I wanted one of 16 crystals of three elements with a longitudinal speed of sound of 4.6 km/s, within 0.2 km/s. The candidates were calculated one by one with LDA in Quantum ESPRESSO.

The table lists the mean atomic mass of each candidate, which was known beforehand:

```
candidate                   mean atomic mass (u)
Ti2CN (P4/mmm)                                30
Al2PN (P-4m2)                                 25
ZrPtGe (half-Heusler)                        120
ScCuSn (half-Heusler)                         76
SiSe2O6 (P2_1/c)                              31
NaAgCl2 (P4/mmm)                              50
NaMoSe3 (cubic perovskite)                    71
YGaN2 (P3m1)                                  47
Ti3RuOs2 (P-3m1)                             104
Ca4Se3O (Pm-3m)                               52
In3As2P (I-4m2)                               88
BaHF (half-Heusler)                           52
SrCaS2 (P4/mmm)                               48
Al2PN (R-3m)                                  25
Ta2PtW (P4/mmm)                              185
Hf2VB6 (R-3m)                                 53
```

Earlier results for crystals of three elements show that a higher mean atomic mass mostly goes with a lower longitudinal speed of sound, so that's a useful guide for picking the next candidate.

The first candidate is ScCuSn, and its longitudinal speed of sound comes out at 5.3 km/s.

That's too high, so next is a crystal with a higher mean atomic mass: Ti3RuOs2, at 104 u. It gives 6.0 km/s.

Ti3RuOs2 went in the opposite direction to what the mean atomic mass suggested, so the mean atomic mass is only a rough guide. Since the result is above the target, I picked a crystal with a higher mean atomic mass, ZrPtGe with 120 u, and got 4.9 km/s.

Since the result is above the target, I picked a crystal with a higher mean atomic mass, Ta2PtW with 185 u, and got 4.6 km/s.

It's within the tolerance, so this is the one. Total: four runs.